# Selecting crystals that contain chlorine by their maximum zone-centre phonon frequency without LO shift

We sought the crystal among 12 crystals that contain chlorine whose maximum zone-centre phonon frequency without LO shift is 369.4 cm⁻¹, within 20.0 cm⁻¹. The maximum zone-centre phonon frequency without LO shift was calculated for one candidate at a time with PBEsol in VASP. Earlier calculations provide the mean nearest-neighbour distance for every candidate. These values are given in the following table.

```
candidate     structure  mean nearest-neighbour distance (Å)
Ba2AgClO2          R-3m                                2.393
Ca2PCl             R-3m                                2.852
Ba2AsCl            R-3m                                3.238
Li2SnBr4Cl2      I4/mmm                                2.736
Li6NCl3           P-3m1                                2.249
Li2AgCl3           Immm                                2.543
RbNiCl3        P6_3/mmc                                2.581
InAgAsCl     I2_12_12_1                                2.562
LiCuBrCl           P3m1                                2.359
KClO3            P2_1/m                                1.757
Cs2ScAgCl6       P4/mmm                                2.686
Na3Cl2F          I4/mmm                                2.480
```

Among crystals that contain chlorine, a larger mean nearest-neighbour distance mostly goes with a lower maximum zone-centre phonon frequency without LO shift, according to earlier results. We use this to guide the search. Li6NCl3 was calculated first and gave a maximum zone-centre phonon frequency without LO shift of 669.4 cm⁻¹. To lower the result, the next candidate needed a larger mean nearest-neighbour distance. Li2SnBr4Cl2, with 2.736 Å, gave 320.9 cm⁻¹. A linear estimate from the last two results places the target near a mean nearest-neighbour distance of 2.668 Å. The closest remaining candidate is Cs2ScAgCl6 (2.686 Å), which gave 350.7 cm⁻¹. It is therefore the crystal that was looked for. The search required three runs.